Which biaxial strain in the (0001) plane brings the effective hole mass of SiC (P6_3mc) to 0.611 mₑ, give or take 0.001 mₑ? The calculations below, done with WC in FLEUR, settle it. Structures came from an earlier relaxation with PBE. Keep in mind that calculations could only be done for -1, 0, +1 and +2 %.

Starting at 0 %, the result is 0.614 mₑ.

That is too high, and one run doesn't show which way to go, so the second run is at -1 %. It gives 0.715 mₑ.

Since the result got worse, the next try is on the opposite side, at +1 %, with 0.611 mₑ.

That matches 0.611 mₑ within tolerance, so the search is done.